## Controlling the Fermi velocity of FeCoNiPt (Pmmm) through the biaxial strain in the (010) plane

A search was made for the biaxial strain in the (010) plane at which the Fermi velocity of FeCoNiPt (Pmmm) equals 3.45 ×10⁵ m/s to within 0.01 ×10⁵ m/s, using LDA as implemented in GPAW 26.7.0. The crystal structures used in these calculations had previously been relaxed with PBEsol. Calculations are available only at -1.6, -0.8, 0, +0.8 and +1.6 %, so the search is confined to these settings.

The first calculation, at 0 %, gives 3.48 ×10⁵ m/s. The result lies above the target. To find out which way to go, a further run at +0.8 % was performed, which gives 3.45 ×10⁵ m/s. This lies within the tolerance, and the search ended there.